### Selecting from crystals that contain titanium by Young's modulus

The aim is to find, among 12 crystals that contain titanium, a crystal whose Young's modulus is 134.28 GPa to within 10.00 GPa. The Young's modulus was computed with PET-OMAD-S in UPET 0.3.1, one candidate at a time.

For each candidate, the formation energy is already known from earlier calculations, as listed below.

| candidate | structure | formation energy (eV/atom) |
|---|---|---|
| TiNbMoSi6 | P2 | −0.63 |
| Hf4TiTaNb2Si8 | Cmmm | −0.47 |
| TiSi | Cmmm | −0.62 |
| Ti3Nb2CN4 | R3m | −1.47 |
| TiSi5N8 | F-43m | −1.14 |
| Hf5TiMo2N4 | C2 | −1.15 |
| HfTiCN | Cm | −1.48 |
| HfTi2TaSi8 | Pm | −0.60 |
| LuTiRu2 | Heusler | −0.48 |
| Ti3Ga | P6_3/mmc | −0.35 |
| TiAl4Cu | I4/mmm | 0.00 |
| TiVSi4 | Amm2 | −0.54 |

For crystals that contain titanium, earlier results indicate that the Young's modulus is mostly lower where the formation energy is higher. The choice of candidates follows this trend.

The first candidate is Hf5TiMo2N4, whose Young's modulus comes out as 240.00 GPa. Since the result is too high, we moved to a higher formation energy and calculated TiSi (−0.62 eV/atom), obtaining 133.71 GPa. This crystal is the one we were looking for, and the search ends here.